Objective: find the strain along [1-100] under uniaxial stress at which the density of WMoC (P3m1) reaches 12.88 g/cm³ within 0.01 g/cm³. Each run is a PET-OMat-S calculation in UPET. Runs are available only at the following settings: -4.5, -3, -1.5 and 0 %.

The initial calculation at 0 % yields 12.79 g/cm³. As stretching a crystal usually lowers its density, a value that is too low indicates on which side to continue. The next run uses -1.5 % and yields 12.88 g/cm³. The search is terminated: the tolerance is satisfied after two runs.